Goal: an electron affinity of 4.27 eV for AlFeP2S6 (single layer), within 0.01 eV, by choosing the strain along a shortest lattice vector under uniaxial stress. Method: PBEsol, run in GPAW 26.7.0. Runs are available only at -2.4, -1.2, 0, +1.2 and +2.4 %.

The starting point is 0 %. There the value is 4.36 eV.
This value is too high. One run does not show which way to go. So a second run is made at -2.4 %, and it gives 4.27 eV.
With 4.27 eV at -2.4 %, the target of 4.27 eV is met. The search ends after two runs.